**Selecting from films that contain antimony by minimum direct gap**

This search goes through 16 films that contain antimony to find a minimum direct gap of 1.606 eV, within 0.050 eV. One candidate is calculated at a time, using LDA in VASP 6.6.1.

The table below gives the mean nearest-neighbour distance of every candidate, taken from earlier calculations.

```
candidate        crystal structure    film  mean nearest-neighbour distance (Å)
AlInSbN(11-20)                 R3m   3.8 Å                                 2.06
B3SbAs2(100)                  Imm2   6.9 Å                                 2.05
Sb4Te3S3(010)                 C2/m   8.1 Å                                 2.58
Li3Zn2SbO6(010)               C2/m  13.4 Å                                 2.00
GaSb(110)              zinc blende   8.6 Å                                 2.61
Sb4Te3Se3(010)                  Cm   6.2 Å                                 2.69
SrLiSb(010)                   Pnma   9.5 Å                                 2.85
Al2InSb2As(100)              I-4m2   4.3 Å                                 2.54
B3SbAsP(11-20)                P3m1   3.4 Å                                 1.94
Ga3SbP2(11-20)                P3m1   4.0 Å                                 2.33
LiZnSb(11-20)               P6_3mc   6.5 Å                                 2.64
CdSb(010)                     Pbca   8.2 Å                                 2.76
Ga2InSb3(100)                I-4m2   4.4 Å                                 2.62
CaZn2Sb2(11-20)              P-3m1   6.6 Å                                 2.71
Ga2SbP(11-20)                  R3m   4.0 Å                                 2.36
NaAg2SbS4(100)               I-42m   9.1 Å                                 2.40
```

The search relies on a trend seen in earlier results for films that contain antimony. Those with a larger mean nearest-neighbour distance mostly have a smaller minimum direct gap.

For a start, SrLiSb(010) is taken. Its minimum direct gap is 1.024 eV. Too low. The search moves to a smaller mean nearest-neighbour distance and takes Al2InSb2As(100) (2.54 Å). Its result is 0.921 eV. This is against the rule of thumb: Al2InSb2As(100) lies further from the target. Other factors besides the mean nearest-neighbour distance matter. The search continues. Since the value is too low, AlInSbN(11-20) is chosen next for its smaller mean nearest-neighbour distance, 2.06 Å. It gives 1.612 eV. The target of 1.606 eV is met by AlInSbN(11-20), at 1.612 eV. That took three runs.